Here I try to find, out of 14 crystals of space group C2/m, one whose formation energy is −1.2125 eV/atom within 0.0500 eV/atom. Each candidate is calculated separately with LDA in Quantum ESPRESSO 7.5. The mean atomic mass of each candidate is already known and is listed below.

| candidate | mean atomic mass (u) |
|---|---|
| Hf2CN | 95.7 |
| TaMo5N6 | 62.1 |
| TaNbV2S8 | 52.7 |
| TaW5N6 | 98.7 |
| TaNbV2O8 | 42.0 |
| Al2GaCu3O6 | 34.2 |
| K2IBr | 71.2 |
| MgHgPd2O4 | 62.7 |
| Zr2Hf4C3N3 | 81.2 |
| TaCr5N6 | 43.7 |
| MgZn2O3 | 33.8 |
| Y2Sc2InN5 | 45.3 |
| Li2TaVN4 | 37.7 |
| TiMo | 71.9 |

My choice was guided by earlier results for crystals of space group C2/m. In these, a higher mean atomic mass mostly comes with a higher formation energy.

For TiMo, the first candidate, I get −0.1010 eV/atom.

Too high, so next comes Li2TaVN4 with a lower mean atomic mass of 37.7 u, giving −1.2390 eV/atom.

It matches the target of −1.2125 eV/atom, so the search ends with this crystal.